# Setting the density of Mg2ZnCdO4 (R3m) by pressure

This search uses WC in SIESTA to find out at which pressure the density of Mg2ZnCdO4 (R3m) comes to 5.93 g/cm³, within 0.01 g/cm³. For this, the options are 0, 1.5, 3 and 4.5 GPa, with nothing outside that list.

The first run, at 0 GPa, gives 5.77 g/cm³. 3 GPa comes next, because the value is too low and pressure raises the density. This run gives 5.89 g/cm³.

Using a straight line through the two latest runs, the estimate is about 4.0 GPa. The nearest setting available is 4.5 GPa. Result: 5.93 g/cm³. This is close enough to 5.93 g/cm³, and the search ends.